At what pressure does CaOsSeO2 (P4/mmm) have a lattice parameter c of 5.288 Å, within 0.020 Å? Calculations with PBE in SIESTA answer this. Of all possible settings, only 0, 3, 6, 9 and 12 GPa are covered by calculations.

Starting at 0 GPa yields 5.582 Å. Given that pressure usually shortens the lattice parameters, and that the present result is too high, the search continues with 3 GPa. The value there is 5.480 Å. A straight line through the last two runs reaches the target at about 8.6 GPa. The nearest available setting is 9 GPa, which gives 5.291 Å. Here the result is close enough to 5.288 Å to fall within the tolerance, which ends the search.